Which of 10 crystals that contain thallium has an effective electron mass of 0.496 mₑ, within 0.010 mₑ? We calculate the effective electron mass one candidate at a time with mBJ in VASP. The crystal structures had been relaxed with r2SCAN before these calculations. For each candidate, the band gap from earlier calculations is listed here.

```
candidate,band gap (eV)
InTlTeS4 (I-4),1.50
LaTlS2 (R-3m),2.41
Tl2SnCl6 (Fm-3m),3.19
TlBO3 (R-3c),2.12
Tl2AgBiCl6 (Fm-3m),2.54
InTlS2 (I222),0.99
In3TlS4 (I-42m),0.69
InTlB2O6 (R-3),3.15
Tl2TeS4 (I4/m),1.31
TlGeI3 (R3m),1.20
```

For crystals that contain thallium, earlier results show that the effective electron mass is mostly larger where the band gap is larger. We let this guide the search.

We start with In3TlS4. Its effective electron mass comes out as 0.465 mₑ. Because the result is too low, InTlS2 is calculated next. Its band gap of 0.99 eV is larger, and it yields 0.504 mₑ. The result is close enough to 0.496 mₑ, so we have found the crystal we were after.